The goal is a mean nearest-neighbour distance of 2.491 Å, within 0.001 Å, for HfTi3Si2Ge2 (Pm), and the setting we vary is the pressure. All runs use LDA in SIESTA 5.4.2. Because runs can only be done at 0, 1.5, 3, 4.5 and 6 GPa, the question has to be settled at one of these settings.

The first run, at 0 GPa, gives 2.521 Å. Our current value is too high. Physics points the way here: pressure usually brings the atoms closer together. Following that, we moved to 1.5 GPa and obtained 2.513 Å. A straight line through the last two runs reaches the target at about 5.6 GPa. The nearest available setting is 6 GPa, and it gives 2.491 Å. This meets the tolerance, and the search is finished.